PBEsol calculations in Quantum ESPRESSO are used to find the biaxial strain in its plane at which the minimum direct gap of InSe (single layer) equals 2.01 eV to within 0.03 eV. Runs are available at -1.5, -0.75, 0, +0.75 and +1.5 % and at no other settings.

A first calculation at 0 % returns 1.73 eV.

The value lies below the target. One point does not show the direction of change, so we try -1.5 % next and get 2.01 eV.

This is within the tolerance, so the search is complete.